The aim was to find which of 13 crystals of space group Cmmm had a mean nearest-neighbour distance of 2.16 Å, within 0.03 Å. The mean nearest-neighbour distance was calculated with r2SCAN in VASP 6.6.1 for one candidate at a time.

Values of the mean atomic mass, already known for every candidate, are given in the table below.

```
candidate,mean atomic mass (u)
Sc2AlInN4,36.0
TiMo,71.9
NbOsO4,57.9
NbReW,154.3
TiNbO4,34.1
CuIr,127.9
AlWSe2S2,72.1
LiTa2AgO6,57.3
LuWO4,70.5
Ga3Ni5,62.8
VW3Si8,68.9
Mg3ZnTe4,81.1
Tl6SiGeF14,72.4
```

Earlier work on crystals of space group Cmmm had shown a general tendency for a higher mean atomic mass to accompany a larger mean nearest-neighbour distance, and the search followed this tendency. The first calculation, for Mg3ZnTe4, yielded 2.83 Å. Being too high, the result led to the choice of TiNbO4, a crystal with a lower mean atomic mass of 34.1 u, which yielded 1.99 Å. A straight line through the last two results put the target at a mean atomic mass of about 43.6 u. Of the candidates left, Sc2AlInN4 came nearest, at 36.0 u, and it gave 2.17 Å. This crystal matched the target of 2.16 Å, and the search ended after three runs.